Among 10 crystals of space group P3m1, I searched for one with a c-axis lattice thermal conductivity at 300 K of 37 W/(m K), to within 1 W/(m K), calculating candidates one by one with r2SCAN in the unnamed plane-wave code. Below are the candidates with their known mean atomic mass.

```
candidate  mean atomic mass (u)
GaIn3P4                   67.26
SiGe2Pb3                 132.49
GaIn3As4                  89.23
GaIn5Sb6                 114.53
GaIn5N6                   60.66
GaIn5P6                   69.14
SiGe2C3                   34.90
GaIn5As6                  91.11
GaIn3N4                   58.78
SiGe2Sn3                  88.25
```

In earlier results for crystals of space group P3m1, the mean atomic mass and the c-axis lattice thermal conductivity at 300 K mostly move in opposite directions, with a higher mean atomic mass usually meaning a lower c-axis lattice thermal conductivity at 300 K. This guides my choice.

1. My first calculation is for GaIn3As4. The result is 15 W/(m K).
2. Too low, so I move to a lower mean atomic mass and pick GaIn5P6 (69.14 u). The result is 34 W/(m K).
3. Going by a straight line through the last two results, the target lies near a mean atomic mass of 65.97 u. The closest remaining candidate is GaIn3P4, at 67.26 u, which gives 35 W/(m K).
4. The result is too low. Next is GaIn5N6, whose mean atomic mass is lower at 60.66 u, and it gives 37 W/(m K).

The result for GaIn5N6 is 37 W/(m K), which meets the target. In total I made four runs.